Which share of In replaced by Ga gives InP (zinc blende) a Debye temperature of 295.09 K, to within 7.00 K? PBE runs in VASP 6.6.1 settle this. Runs are possible only at the following settings: 0, 25, 50, 75 and 100 %.

The first run, at 100 %, gives 431.63 K.

An extreme setting was tried first, and its value is too high. The search therefore moves to the remaining side, starting with 50 %, which yields 346.53 K.

A linear estimate from the last two runs gives about 20 %. The next run uses the nearest setting, 25 %, and gives 316.21 K.

Drawing a straight line through the last two results puts the target near 8 %. The run at 0 %, the nearest setting, gives 291.63 K.

That is within the tolerance. The search stops here, after four runs.